Using GPAW with PBEsol, 11 crystals of space group P-3m1 that contain phosphorus are screened one at a time for a density of states near the Fermi level of 0.56 states/eV per atom, within 0.02 states/eV per atom.

The mean atomic mass of every candidate is already known and is listed below.

```
candidate  mean atomic mass (u)
SrMn2P2                    51.9
HfCu2P2                    73.5
VMnP2                      42.0
CaMn2P2                    42.4
MnMoP2                     53.2
ZrCu2P2                    56.1
NbMnP2                     52.4
SnP                        74.8
VCrP2                      41.2
Au3P                      155.5
CrFeP2                     42.4
```

Earlier results for crystals of space group P-3m1 that contain phosphorus show that those with a higher mean atomic mass mostly have a lower density of states near the Fermi level. This guides the choice of candidates.

CaMn2P2 was calculated first and gives 0.67 states/eV per atom.

The value is above target. A higher mean atomic mass should help, so ZrCu2P2 (mean atomic mass 56.1 u) was run next and gives 0.14 states/eV per atom.

Since the result falls short, NbMnP2 is chosen for its lower mean atomic mass of 52.4 u. Result: 0.55 states/eV per atom.

The crystal meets the requirement, so no further candidates are checked. Total: three runs.